Which of 8 sheets that contain tellurium reaches an electron affinity of 3.910 eV, within 0.020 eV? We compute candidates one by one using r2SCAN+rVV10 in VASP. We take structures that were relaxed beforehand with r2SCAN+D3(BJ), not with the method of these calculations. Earlier calculations supply the band gap of the candidates. They appear in the following table.

| candidate | form | band gap (eV) |
|---|---|---|
| Hf2TeSe2S | single layer | 0.41 |
| Bi2Sb2Te5Se | single layer | 0.91 |
| Bi2Te3 | 2 layers | 0.88 |
| HfTeSe | 2 layers | 0.16 |
| CrGeTe3 | 2 layers | 0.61 |
| Sb6Te7Se2 | 2 layers | 0.60 |
| Ga5InTe6 | 2 layers | 1.23 |
| Bi2Te2S | turned 180°, Te over S | 0.92 |

Within sheets that contain tellurium, earlier results show that a larger band gap mostly means a smaller electron affinity. The search relies on this rule for these crystals only.

We begin the search at Bi2Te3, which yields 4.409 eV.

The result lies above the target. Next is Ga5InTe6, whose band gap is larger (1.23 eV), and it yields 3.915 eV.

This is the crystal we want, and the search ends.